We want to find the biaxial strain in the (001) plane at which CoNi2PtSi4 (P2_1/m) has a strain normal to the plane of 2.227 %, give or take 0.200 %. To do so, we run calculations with SevenNet-0 in SevenNet 0.13.0. It helps to keep in mind that the calculations cover just -1.6, -0.8, +0.8 and +1.6 %, and nothing beyond these settings.

The first run, at +0.8 %, gives −1.022 %.
The value so far is too low. Since a crystal that is stretched in a plane usually gets thinner across it, the next setting to try is −1.6 %, on the side this points to. It gives 2.100 %.
That result lies within the tolerance, and the search ends here, after two runs.